# Matching a set density within a group of crystals of two elements

Which of 13 crystals of two elements has a density of 5.422 g/cm³, within 0.400 g/cm³? The density is calculated for one candidate at a time, with PBEsol in VASP. The mean atomic mass is already available for each candidate. It is shown in the table.

\begin{tabular}{lrr}
\hline
candidate & structure & mean atomic mass (u) \\
\hline
Zr3As4 & I-43d & 81.91 \\
Ta3Zn & Pmm2 & 152.06 \\
NiPd & P6/mmm & 82.56 \\
ZrP2 & Pnma & 51.06 \\
NaIn2 & I4/mmm & 84.21 \\
Pt3Re & I4/mmm & 192.86 \\
TiCu2 & Cmcm & 58.32 \\
MnSn & P2\_13 & 86.82 \\
HfO2 & P6\_222 & 70.16 \\
HfZn3 & Fm-3m & 93.66 \\
ZrPb & CsCl type & 149.21 \\
RhGe & Pnma & 87.77 \\
Ge3P4 & P-43m & 48.83 \\
\hline
\end{tabular}

Earlier results for crystals of two elements show that those with a higher mean atomic mass mostly have a higher density. This trend guided the choice of candidates.

1. The first candidate is RhGe. Its density is 9.811 g/cm³.
2. This exceeds the target. Ge3P4 is chosen next, since its mean atomic mass of 48.83 u is lower. The result is 4.115 g/cm³.
3. A straight line through the last two results puts the target at a mean atomic mass of about 57.77 u. Of the remaining candidates, TiCu2 comes nearest, with 58.32 u. It gives 7.526 g/cm³.
4. By a linear estimate, the target lies at a mean atomic mass of about 52.47 u. The nearest candidate left is ZrP2 (51.06 u). It gives 5.218 g/cm³.

This crystal is the one sought. The search needed four runs in total.